Locating a crystal with a specified maximum zone-centre phonon frequency without LO shift among crystals of two elements

Which of the 12 crystals of two elements has a maximum zone-centre phonon frequency without LO shift of 750 cm⁻¹, to within 20 cm⁻¹? The maximum zone-centre phonon frequency without LO shift is calculated for one candidate at a time with PET-MAD-S 1.6 in UPET.

For reference, the table below lists the mean nearest-neighbour distance of every candidate, taken from earlier calculations.

| candidate | structure | mean nearest-neighbour distance (Å) |
|---|---|---|
| Mg3As2 | P-3m1 | 2.6646 |
| NaIn2 | P6_3/mmc | 3.0263 |
| Li2S3 | Cmc2_1 | 2.2599 |
| Sn3N4 | P6_3/m | 2.0340 |
| NbW | CsCl type | 2.8075 |
| Nb3Ir | Pm-3n | 2.6514 |
| Ru3W2 | I4/mmm | 2.6414 |
| In7Sn | P-6m2 | 3.2976 |
| Ga4Ag3 | Amm2 | 2.7551 |
| Si3Ge | P-4m2 | 2.3702 |
| AgRu | CsCl type | 2.7043 |
| V4C3 | Cmmm | 2.0134 |

The choice of candidate is guided by earlier results for crystals of two elements: in these, the mean nearest-neighbour distance and maximum zone-centre phonon frequency without LO shift mostly move in opposite directions, so a larger mean nearest-neighbour distance points to a lower maximum zone-centre phonon frequency without LO shift. First, In7Sn is calculated, giving 112 cm⁻¹. The last result is short of the target, so the search moves to Li2S3, which has a smaller mean nearest-neighbour distance (2.2599 Å). It returns 481 cm⁻¹. The result lies below the target. We therefore move to a smaller mean nearest-neighbour distance and try V4C3 (2.0134 Å), which gives 763 cm⁻¹. The value is close enough to 750 cm⁻¹, so this is the crystal required.